CoPdO2 (R-3m): finding the pressure that gives a chosen density

For CoPdO2 (R-3m), the aim is a density of 7.799 g/cm³ within 0.020 g/cm³. The pressure is varied, and each setting is calculated with optB88-vdW in CP2K. We were able to run the calculations at 0, 3, 6 and 12 GPa, and at no other settings.

A first calculation at 0 GPa gives a value of 7.757 g/cm³.

With the value too low, the choice of the next setting follows from the fact that pressure raises the density. Accordingly, 6 GPa is tried next, and it yields 7.975 g/cm³.

The target lies between the results at 0 GPa and 6 GPa, so the next run is at 3 GPa, between them. It gives 7.870 g/cm³.

The target of 7.799 g/cm³ lies between the results for 0 GPa and 3 GPa. These are neighbouring settings, and neither is within the tolerance, so the search stops without a match. Of the two, 0 GPa is closer, at 7.757 g/cm³. Drawing a straight line between the results, the target would be reached at about 1.1 GPa.